**Setting the density of Ge (diamond) by share of Ge replaced by Si**

We looked for the share of Ge replaced by Si that brings the density of Ge (diamond) to 2.494 g/cm³ (tolerance 0.080 g/cm³), calculating with r2SCAN in the unnamed plane-wave code. Calculations can only be run at the following settings: 0, 37.5, 50, 87.5 and 100 %.

We started at 37.5 %, which gives 4.285 g/cm³. The value lies above the target, so a second point at 50 % was calculated to fix the direction. It gives 3.923 g/cm³. Linearly, the target should lie near 99 %. The closest setting available is 100 %, and it gives 2.312 g/cm³. Between 50 % and 100 % the target must be crossed, so 87.5 % comes next. It gives 2.734 g/cm³. 2.494 g/cm³ falls between the results for 87.5 % and 100 %, two adjacent settings, but neither result is within the tolerance, so no setting qualifies. The best is 100 %, with 2.312 g/cm³. A straight line between them meets the target at roughly 95 %.

The table below summarises each run in turn, in the order carried out.

```
share replaced (%)	density (g/cm³)
37.5	4.285
50	3.923
100	2.312
87.5	2.734
```